**Solution: choosing one of the crystals that contain gallium by its effective hole mass**

Problem: which of 10 crystals that contain gallium has an effective hole mass of 0.810 mₑ, within 0.030 mₑ? I calculate the effective hole mass with GLLB-SC in GPAW, one candidate at a time. I did not relax the structures again, as this had been done beforehand with r2SCAN.

For each candidate I already know the minimum direct gap from earlier calculations:

```
candidate          minimum direct gap (eV)
Ga2AsP (Cm)                          1.873
GaInSeS (Pmn2_1)                     2.628
GaP (zinc blende)                    2.983
Ga8Sb2As3P3 (Pm)                     0.462
GaAl3As4 (Cm)                        1.843
GaTlS2 (I4/mcm)                      1.793
Ga3As2P (Cc)                         1.612
GaAgTe2 (I-42d)                      0.805
GaAlAs2 (R3m)                        1.554
Ga3AlAs4 (P3m1)                      1.202
```

Earlier results for crystals that contain gallium show that those with a larger minimum direct gap mostly have a larger effective hole mass. I use this to choose the next candidate.

1. I begin with Ga8Sb2As3P3 and get an effective hole mass of 0.122 mₑ.
2. Too low. I move to a larger minimum direct gap and choose GaInSeS (2.628 eV), which gives 0.797 mₑ.

That matches the target of 0.810 mₑ within the tolerance, so I stop here.